Finding the biaxial strain in the (0001) plane at which Al3GaS6 (R3) reaches a given minimum direct gap

For Al3GaS6 (R3), the minimum direct gap depends on the biaxial strain in the (0001) plane. The aim is a minimum direct gap of 1.948 eV, within 0.007 eV. We calculate it with PBE in Quantum ESPRESSO. Runs are possible at -0.8, 0, +0.8 and +1.6 %, and at no other setting.

The first setting is +0.8 %. It gives 2.005 eV. This is too high. One run does not show which way to go. A second run is therefore made at -0.8 %. It gives 2.090 eV.

A straight line through the two latest results suggests about +1.87 %. Since +1.6 % is the nearest setting, we run there. It gives 1.945 eV. This lies within the tolerance of the target, so the search ends.